### Search over thickness of a film with (11-20) faces for a chosen mean nearest-neighbour distance of NbN (WC type)

Target: a mean nearest-neighbour distance of 2.171 Å for NbN (WC type), within 0.003 Å. Calculations with PBE in the unnamed plane-wave code search over thickness of a film with (11-20) faces. The search is limited to runs at 4.4, 7.4, 10.4 and 13.3 Å.

Run one: 13.3 Å, with 2.184 Å. The first run used the extreme setting and gave a value that is too high, so only settings on one side remain. The next is 10.4 Å, which gives 2.171 Å. That meets the target of 2.171 Å within tolerance. The search stops here, after two runs.